**Which biaxial strain in the (0001) plane gives MgSiN2 (P3m1) the wanted minimum direct gap**

This exercise finds the biaxial strain in the (0001) plane giving MgSiN2 (P3m1) a minimum direct gap of 1.31 eV, within 0.01 eV. All runs are LDA calculations in GPAW 26.7.0. The crystal structures were relaxed with PBE before these calculations. Only the settings 0, +0.5, +1 and +1.5 % are available for runs.

The first run, at 0 %, gives 1.41 eV. The first result, taken at an end of the range, was too high. This leaves only one direction open. Running with +0.5 % gives 1.36 eV.

From the last two runs, a linear estimate gives roughly +1.00 %. The nearest setting is +1 %, with a result of 1.31 eV. The result lies within the tolerance, and the target of 1.31 eV is met after three runs.